To identify which of 13 crystals of space group P4/mmm has a net spin moment per atom of 2.10 μB within 0.08 μB, we compute the net spin moment per atom of individual candidates sequentially with PBE in CP2K. The following table gives the density of states near the Fermi level of the candidates, taken from previous calculations.

```
candidate	DOS within 0.2 eV of the Fermi level (states/eV per atom)
Mn2CoPd	0.430
Fe2CoRu	0.980
MnFeNi2	0.714
Ba2VSnO6	0.311
Mn4FeNi5	0.653
MnAl2W	0.567
FeSn2	0.449
Fe2CoPd	0.617
AlNiBi2O6	0.102
FeAuPd6	0.968
TiMnPb2O6	0.170
AgPtRu4	1.650
Al2CoRh	0.300
```

Earlier results for crystals of space group P4/mmm show that those with a higher density of states near the Fermi level mostly also have a larger net spin moment per atom. This tendency guides the choice of candidates. The search starts with FeSn2, which gives 0.68 μB. The result being too low, the search proceeds to Fe2CoRu, whose density of states near the Fermi level of 0.980 states/eV per atom is higher. It returns 2.11 μB. Its result meets the target of 2.10 μB, so this is the crystal that was looked for.